Question: at which share of Ge replaced by Si does the volume per atom of PdGe (Pnma) reach 15.2 Å³, within 0.1 Å³? I answer it with PBEsol calculations in VASP. Runs are possible at 0, 25, 50, 75 and 100 % only, so I have to work with those points.

First run at 75 %: 14.9 Å³.

Too low. With a single run I cannot tell the direction, so I make a second run at 100 %, which gives 14.5 Å³.

The linear estimate from the last two runs is about 56 %. Nearest setting available: 50 %. Result: 15.2 Å³.

That is within the tolerance, so I stop here after three runs.